The goal is a crystal with a shear modulus of 48.1 GPa, within 6.0 GPa, from among 12 crystals of space group C2/m. Each candidate is computed separately using MACE-MPA-0 in MACE 0.3.16. The volume per atom of each candidate is known from earlier calculations and is listed below.

| candidate | volume per atom (Å³) |
|---|---|
| Sr2HfTaO6 | 13.65 |
| Zr2TiNbO8 | 12.44 |
| Mg2TiB6 | 9.08 |
| Al2NiS4 | 16.72 |
| Li2ScBiS4 | 20.02 |
| YSc3In2P6 | 20.54 |
| ZrW5N6 | 10.99 |
| LuYO3 | 13.30 |
| Ta4VC5 | 10.82 |
| Zr2Hf4C3N3 | 12.27 |
| Ta2Co3RhRu2 | 13.63 |
| Zr2NbMoC4 | 11.89 |

Among crystals of space group C2/m, a larger volume per atom has mostly gone with a lower shear modulus in earlier results. The choice of candidates follows this. Al2NiS4 is calculated first and gives a shear modulus of 17.6 GPa. A value below the target calls for a smaller volume per atom. The choice is Sr2HfTaO6, whose volume per atom is 13.65 Å³, and its result is 48.0 GPa. This crystal fulfils the condition. The search ends after two runs.